This part of the data set records a search for the share of Hf replaced by Zr that brings the band gap of HfO2 (P2_1/c) to 3.95 eV, to within 0.02 eV, using calculations with PBEsol in VASP 6.6.1. Runs can be carried out at 0, 25, 50, 75 and 100 % and at no other settings.

The initial run is made at 75 % and gives 3.63 eV. The value is below the target. Since one run alone does not tell in which direction to go, a second one follows at 100 %, giving 3.57 eV. Since the previous step led away from the target, the setting is changed the other way, to 50 %, where the value is 3.74 eV. That step moved toward the target without reaching it. Going further in the same direction, the run at 25 % gives 3.81 eV. Moving in the same direction as before, since the previous step fell short, the next run at 0 % yields 3.96 eV. This meets the target of 3.95 eV within the tolerance, and the search stopped after five runs in total. An interpolation between the runs places the setting for exactly 3.95 eV at about 1.7 %.